Worked exercise: using PBEsol in VASP, determine the strain along [100] under uniaxial stress for which the density of NbW2CN2 (Amm2) equals 13.567 g/cm³ to within 0.010 g/cm³. It should be borne in mind that the computations are limited to -3, -2, -1 and 0 %.

Starting at 0 %, the result is 13.421 g/cm³. Our value is too low at this stage. Since stretching a crystal usually lowers its density, the next setting to try is -1 %, and it gives 13.496 g/cm³.

The straight line through the last pair of points crosses the target at about -1.9 %, so the next run is at -2 %, the nearest setting. It yields 13.570 g/cm³. This is within the tolerance, so the search stops here.